Which pressure brings the mean nearest-neighbour distance of CsOs2O6 (Fd-3m) to 2.026 Å, within 0.002 Å? MACE-MPA-0 calculations in MACE give the answer. We can run at 0, 3, 6, 9 and 12 GPa only.

The first run, at 0 GPa, gives 2.074 Å. The current result is too high. This points to 6 GPa, because pressure usually brings the atoms closer together, and the run at 6 GPa gives 2.048 Å. Drawing a straight line through the last two results puts the target near 11.1 GPa. The closest available setting is 12 GPa, which gives 2.026 Å. The result is within tolerance, which ends the search after three runs.